### Locating the pressure that yields a desired volume per atom for Rb2KNb3O9 (P3m1)

We determine the pressure at which Rb2KNb3O9 (P3m1) attains a volume per atom of 12.632 Å³ to within 0.050 Å³, using PBEsol in the unnamed code. Calculations are available only at 0, 3, 6 and 12 GPa.

We start at 0 GPa and obtain 13.221 Å³. The value obtained so far is too high. It is known that pressure lowers the volume per atom, so the search moves to 3 GPa and obtains 12.909 Å³. Linear estimation from the two latest runs gives about 5.7 GPa. The nearest available setting is 6 GPa, which returns 12.656 Å³. This lies within the tolerance, and the search ends after three runs.

Below, the runs appear in the order in which they were made.

| pressure (GPa) | volume per atom (Å³) |
|---|---|
| 0 | 13.221 |
| 3 | 12.909 |
| 6 | 12.656 |